# On the share of Co replaced by Cu at which Co (fcc) attains a set volume per atom

The search concerns Co (fcc): which share of Co replaced by Cu gives a volume per atom of 11.652 Å³, within 0.030 Å³? It is carried out with EAM in LAMMPS 22 Jul 2025. Only the settings 0, 25, 50, 75 and 100 % can be used for runs.

At 100 %, the first result is 11.810 Å³.

An extreme setting was used first and produced a result above the target. Only one side of the range is left to search. 50 % gave 11.428 Å³.

A straight line through the last two runs reaches the target at about 79 %. The nearest available setting, 75 %, gives 11.639 Å³.

This is within the tolerance of the target, and the search ends.